Which of 11 crystals that contain chromium has a maximum atomic spin moment of 2.44 μB, within 0.10 μB? We compute the maximum atomic spin moment one candidate at a time with PBEsol in VASP.

Each candidate's volume per atom, from earlier calculations:

| candidate | structure | volume per atom (Å³) |
|---|---|---|
| Ti3Cr2MoN6 | P-6 | 9.6 |
| ZrCrSb2 | P-3m1 | 21.9 |
| NaCrO2 | C2/m | 10.0 |
| Nb4CrN5 | P-6m2 | 10.1 |
| KCrF3 | cubic perovskite | 14.0 |
| TbLuCr4 | F-43m | 15.3 |
| TaCrN2 | P4/mmm | 9.7 |
| CrIrBi2O6 | P4mm | 12.3 |
| Zr4Cr3N7 | C2/m | 10.6 |
| ZrHfCr4N6 | P3m1 | 9.5 |
| ZrCrN2 | P-3m1 | 10.4 |

Earlier results show that, for crystals that contain chromium, the maximum atomic spin moment is mostly larger when the volume per atom is larger. This guides which candidate comes next. First up is NaCrO2: 2.68 μB. Since the value is too high, we pick ZrHfCr4N6 with its smaller volume per atom (9.5 Å³) and obtain 2.41 μB. That matches 2.44 μB within tolerance, and this crystal is the one looked for, found after two runs.